We search 10 crystals of space group P2/m for one with a density of 5.32 g/cm³, within 0.30 g/cm³, and calculate the density with MACE-MPA-0 in MACE for one candidate at a time.

The table below lists the mean atomic mass of each candidate, which is already known.

| candidate | mean atomic mass (u) |
|---|---|
| In4Cu7Au | 91.8 |
| Co3NiTe4 | 93.2 |
| HfPtTe2Se2 | 131.1 |
| La2Fe3Ru3Si4 | 71.7 |
| Fe2NiPt | 91.4 |
| CaIn2C2 | 58.7 |
| NaW2S4 | 74.1 |
| MnFe4Pt5 | 125.4 |
| Fe3Co2Ni | 57.3 |
| Co2NiRuSi8 | 41.9 |

The choice follows a trend from earlier results for crystals of space group P2/m: where the mean atomic mass is higher, the density is mostly higher.

For In4Cu7Au, the first candidate, we get 9.63 g/cm³. The result is too high, so we move to a crystal with a lower mean atomic mass: Co2NiRuSi8, with 41.9 u. It gives 5.11 g/cm³. With 5.11 g/cm³, Co2NiRuSi8 reaches the target of 5.32 g/cm³. The search takes two runs.